## Selection by band gap within a set of crystals that contain gallium

The aim was to find, among 11 crystals that contain gallium, a crystal whose band gap equals 3.63 eV to within 0.10 eV. Each candidate was calculated in turn using GLLB-SC in GPAW. The crystal structures used in these calculations had previously been relaxed with PBEsol.

The candidates and their known mean atomic masses are listed in the table below.

```
candidate           mean atomic mass (u)
Ga2AsP (Cmm2)                         61
Ga2InP3 (P3m1)                        58
GaSb (zinc blende)                    96
AlGaInB5N8 (Pm)                       24
Al2GaN3 (P-3m1)                       28
GaIn2P3 (Imm2)                        65
GaAl3N4 (C2/m)                        26
ScGa2InO6 (P-3m1)                     40
Zn2AlGa3O8 (R-3m)                     35
GaCuSeS (Cc)                          61
GaInO3 (R3c)                          47
```

Earlier data for crystals that contain gallium suggest that the mean atomic mass and the band gap vary in opposite directions: where the mean atomic mass is higher, the band gap is mostly smaller. The choice of candidates followed this pattern.

For the first candidate, GaCuSeS, the calculation gave 1.60 eV. To raise the value, a candidate with a lower mean atomic mass was selected. Zn2AlGa3O8, with 35 u, gave 5.11 eV. Fitting a straight line to the last two results suggests a mean atomic mass of roughly 46 u. GaInO3, at 47 u, is the closest of the candidates left and gave 3.68 eV. This crystal thus satisfies the target of 3.63 eV and concludes the search.